The aim is to find the biaxial strain in the (100) plane at which the strain normal to the plane of Ce3ZrO8 (C2/m) equals −0.8 % to within 0.2 %. Calculations were performed with PET-OMat-S in UPET. Within this data set, the setting takes the values -1.5, -0.75, +0.75 and +1.5 % only.

A first run was made at −1.5 %. It gives 1.9 %. Because a crystal that is stretched in a plane usually gets thinner across it and the present value is too high, setting −0.75 % was taken next. It gave 0.9 %. A linear estimate based on the last two runs gives about +0.53 %. Of the available settings, +0.75 % is closest. It yields −0.9 %. The result agrees with the target of −0.8 % within the tolerance, so no further runs were made.